For SiO2 (I-42d), a Young's modulus of 78.90 GPa is targeted, with a tolerance of 0.90 GPa. The pressure is varied, and each setting is calculated with PBEsol in Quantum ESPRESSO 7.5. The search is restricted to 0, 2, 4 and 8 GPa, since runs are possible at these settings alone.

The first run, at 2 GPa, gives 64.04 GPa. The value falls short of the target. A second setting, 8 GPa, is tried to see how the result responds. It gives 79.17 GPa. With this result, the target of 78.90 GPa is met within the tolerance. The search is complete. The setting for exactly 78.90 GPa, interpolated between the runs, is about 7.89 GPa.